Which of 12 crystals of four elements has an effective hole mass of 0.38 mₑ, within 0.05 mₑ? Calculations in SIESTA with LDA answer this, one candidate after another. The geometries come from an earlier relaxation with rev-vdW-DF2, a separate method. The table below gives the minimum direct gap for each candidate. These values come from earlier calculations.

```
candidate	minimum direct gap (eV)
ScGe2SbTe5 (P3m1)	0.4
Ge3SnSe2S2 (Pm)	1.0
WMoTe2Se2 (Cm)	1.0
GeBiSbSe4 (R3m)	0.4
Sc2GeSb2Te7 (P3m1)	0.5
GeBiSbTe4 (P2_1/m)	0.4
MgGeSn2O4 (Cm)	1.9
Y2GeSb2Te7 (P3m1)	0.6
GaB3P2N2 (P3m1)	0.6
W4Te2Se3S3 (P3m1)	0.9
AlB3AsN3 (Imm2)	2.0
ScGe2SbS5 (P3m1)	0.8
```

Earlier results for crystals of four elements help here. In them, minimum direct gap and effective hole mass mostly increase together. The choice of candidate follows from this.

We start with Sc2GeSb2Te7. The calculation gives 0.28 mₑ. This is below the target. A larger minimum direct gap should help. Y2GeSb2Te7 has a minimum direct gap of 0.6 eV, and its result is 0.34 mₑ. This is within the tolerance of the target. This crystal is the one we were looking for.